## Searching crystals that contain tin for one with the wanted maximum zone-centre phonon frequency without LO shift

My goal was to find, among 12 crystals that contain tin, one whose maximum zone-centre phonon frequency without LO shift comes to 634.82 cm⁻¹ within 20.00 cm⁻¹. I ran r2SCAN calculations in the unnamed code for one candidate at a time. From earlier calculations, the volume per atom of each candidate is already known:

```
candidate             volume per atom (Å³)
SnSb (rock salt)                    28.892
Ni3Cu3Sn2 (P-6m2)                   13.195
ThSn (CsCl type)                    29.196
ZnSnAsP (I2_12_12_1)                23.898
SnPb3 (C2/m)                        30.281
NiSn2 (P-3m1)                       20.271
Si3SnO8 (C2/m)                       8.761
AuSn (NiAs type)                    22.996
Ca2SnO4 (Pbam)                      13.019
La5Sn3 (P6_3/mcm)                   34.709
GeSnSe4 (I-4)                       30.387
CsSnBr3 (Pnma)                      37.370
```

From what we already know about crystals that contain tin, a lower maximum zone-centre phonon frequency without LO shift usually comes with a larger volume per atom. That guided the next pick.

The first candidate was ThSn. Its maximum zone-centre phonon frequency without LO shift is 102.46 cm⁻¹. Too low. Next I took Si3SnO8, whose volume per atom is smaller (8.761 Å³), and got 900.93 cm⁻¹. Following a straight line through the last two results, the target lies at a volume per atom of about 15.571 Å³. The nearest crystal left is Ni3Cu3Sn2 (13.195 Å³), and its result was 246.36 cm⁻¹. From a linear estimate based on the last two results, the target should be near a volume per atom of 10.564 Å³. The closest remaining candidate is Ca2SnO4, at 13.019 Å³, which gave 623.54 cm⁻¹. That makes this the crystal I was after, matching 634.82 cm⁻¹ closely enough.